Here the pressure is varied until the mean nearest-neighbour distance of Cu2Se (Pn-3m) comes to 2.176 Å, allowing 0.002 Å either way. Each run is a PBEsol+D3 calculation in SIESTA. Runs can be set up at 0, 1.5, 3 and 4.5 GPa, but not at any setting other than these.

I started at 0 GPa, which gives 2.218 Å. The value so far is too high. Since pressure usually brings the atoms closer together, the next setting to try is 3 GPa, which gives 2.190 Å.

A linear estimate based on the last two runs suggests 4.5 GPa. The closest setting is 4.5 GPa, and the calculation there gives 2.176 Å. So 4.5 GPa does the job, giving 2.176 Å. That took three runs altogether.

The full list of runs, in the order they were carried out, is below.

<table>
<tr><th>pressure (GPa)</th><th>mean nearest-neighbour distance (Å)</th></tr>
<tr><td>0</td><td>2.218</td></tr>
<tr><td>3</td><td>2.190</td></tr>
<tr><td>4.5</td><td>2.176</td></tr>
</table>